# Target mean nearest-neighbour distance: a search among crystals that contain zinc

Goal: find among 11 crystals that contain zinc one with a mean nearest-neighbour distance of 2.782 Å within 0.030 Å. Candidates are calculated one after another using PBEsol in GPAW.

Known mean atomic mass of each candidate:

```
candidate                 mean atomic mass (u)
MgZn2Hg (Heusler)                        88.91
Zn2FeW (P4/mmm)                          92.61
TiZn3 (Cu3Au type)                       61.00
ZnAg2SnS4 (I-42m)                        66.01
KZnF3 (cubic perovskite)                 32.29
Ta2ZnO6 (P4_2/mnm)                       58.14
SrZn2As2 (P-3m1)                         73.64
ZnHgS2 (P6_3mc)                          82.52
ZnHgO2 (P3m1)                            74.49
ZnGeN2 (P2_1/c)                          41.51
ZnCoSi2As2 (R3m)                         55.05
```

Among crystals that contain zinc, a higher mean atomic mass mostly goes with a larger mean nearest-neighbour distance. This is known from earlier results. The search uses it to pick candidates.

Ta2ZnO6 is calculated first. It gives 1.994 Å.

The result is below the target. MgZn2Hg has a higher mean atomic mass (88.91 u) and is tried next. It gives 2.834 Å.

A straight line through the last two results puts the target at a mean atomic mass of about 87.01 u. ZnHgS2 comes nearest among those left, at 82.52 u. It gives 2.378 Å.

End of search. The mean atomic mass of the wanted crystal should be between 82.52 u and 88.91 u. That estimate rests on the results and on the search rule. No untried candidate falls in this range. The closest result came from MgZn2Hg: 2.834 Å. Total: three runs.